Problem: at which biaxial strain in the (001) plane does the volume per atom of PtGe (Pnma) reach 16.02 Å³, within 0.02 Å³? Calculations with LDA in GPAW answer this. The set of settings for which results can be obtained is limited to 0, +0.75, +1.5 and +2.25 %.

At +2.25 %, the first run yields 16.13 Å³. With the value too high, the next setting is chosen on the side indicated by physics: stretching a crystal usually gives it more volume. This gives +1.5 %, with the result 16.02 Å³. The deviation from the target 16.02 Å³ is within the tolerance. The search ends here.